At which biaxial strain in the (100) plane does the strain normal to the plane of BiSb3Te6 (Cm) reach 1.54 %, within 0.30 %? To answer this, we ran PBE+D3(BJ) calculations in VASP 6.6.1. The available runs cover -2.4, -1.2, +1.2 and +2.4 %, and nothing in between or beyond.

At +2.4 %, the first result is -2.60 %. So far the result is too low. We know that a crystal that is stretched in a plane usually gets thinner across it, so the search moves to +1.2 %. That run gives -1.31 %. The last two points, joined by a straight line, hit the target at about -1.5 %. At -1.2 %, the nearest setting on offer, the result is 1.34 %. That counts as a match for the target, and the search ends here after three runs.